## Defect formation energy across point defects in crystals that contain scandium: locating a target value

To find a crystal with a defect formation energy of 1.6 eV within 0.3 eV among 11 point defects in crystals that contain scandium, candidates are calculated one after another with r2SCAN in VASP 6.6.1.

The table below lists the outward shift of the neighbours of every candidate, taken from earlier calculations.

```
candidate   crystal structure                                              defect  mean outward shift of neighbours (Å)
ScN               zinc blende                        Sc vacancy, cell of 31 atoms                                 0.326
Y3ScIn2N6                Pmmm  N vacancy (next to 4 In and 2 Y), cell of 23 atoms                                 0.032
ScInO3                    R-3                 In-on-Sc antisite, cell of 40 atoms                                 0.046
ScBiSO2                 P-6m2           O vacancy (4-fold site), cell of 29 atoms                                −0.052
LaScAl2O6                Imm2                        Sc vacancy, cell of 39 atoms                                 0.240
Cs2ScCoBr6              P-3m1                        Cs vacancy, cell of 29 atoms                                 0.032
LuScTa2O8                  C2           O vacancy (site 1 of 4), cell of 23 atoms                                −0.015
ScIr2             cubic Laves                 Ir-on-Sc antisite, cell of 24 atoms                                −0.063
YSc3AlN5                   Cm    Y-on-Sc antisite (site 1 of 3), cell of 30 atoms                                 0.069
YSc5N6                   C2/m  N vacancy (next to 5 Sc and 1 Y), cell of 35 atoms                                 0.080
Sc3AlN4                  C2/m          Sc vacancy (site 1 of 2), cell of 31 atoms                                 0.138
```

The choice is guided by earlier results for point defects in crystals that contain scandium: in these, a larger outward shift of the neighbours mostly comes with a higher defect formation energy. Calculation starts with the Sc vacancy in LaScAl2O6, whose defect formation energy comes out at 12.5 eV. This is too high, so a crystal with a smaller outward shift of the neighbours is next: the Ir-on-Sc antisite in ScIr2, with −0.063 Å. It gives 1.4 eV. With this result the crystal sought is found, and no further candidates are examined.